For TiO2 (P4_2/mnm), I need the strain along [001] under uniaxial stress that brings the volume per atom to 10.626 Å³, within 0.008 Å³. The runs use MACE-MPA-0 in MACE. Only -2, -1, 0, +1 and +2 % can be computed, so I stay with those.

The first run, at 0 %, gives 10.680 Å³. Current result: too high. Because stretching a crystal usually gives it more volume, the next setting is -1 %. It gives 10.643 Å³. Closer, not there yet. I continue to -2 % and get 10.604 Å³. The search ends without a match. -2 % and -1 % are neighbouring settings whose results bracket 10.626 Å³, yet both miss the tolerance. I keep -1 % as the closest, at 10.643 Å³. Interpolating linearly, 10.626 Å³ would be reached at about -1.4 %.